### Finding the share of In replaced by Sc that gives In2O3 (R-3c) a target transverse speed of sound

At what share of In replaced by Sc does the transverse speed of sound of In2O3 (R-3c) come to 4.1 km/s, within 0.1 km/s? To find out, we ran MACE-MPA-0 calculations in MACE at several settings. Only the settings 0, 25, 50, 75 and 100 % are available for runs, so the search is limited to these.

The search begins at 25 %, where the value is 3.2 km/s. The value is too low, and one run cannot show which direction helps, so we add a run at 0 %, giving 3.0 km/s. That moved away from the target, so we turn around and try 50 %, which yields 3.6 km/s.

A linear estimate based on the last two runs suggests about 92 %, so the next run is at 100 %, which comes out at 4.7 km/s. The linear estimate from the last two runs is about 73 %. The closest setting we can use is 75 %, which yields 4.0 km/s. The result is within the tolerance, which completes the search after five runs.